Calculations with PBEsol in Quantum ESPRESSO were used to determine the pressure for which Al3GaB2N6 (P3m1) reaches a density of 3.951 g/cm³, within 0.010 g/cm³. The available runs are restricted to 0, 4, 8 and 12 GPa, and intermediate settings were not computed.

A first calculation at 0 GPa yields 3.880 g/cm³. The value so far is too low, and since pressure raises the density, the next run moved to 8 GPa, which gave 4.013 g/cm³. A linear estimate from the last two runs points to about 4.3 GPa. We used 4 GPa, as near to this as possible, and found 3.950 g/cm³. With this the target of 3.951 g/cm³ is met within the tolerance, and the search is complete.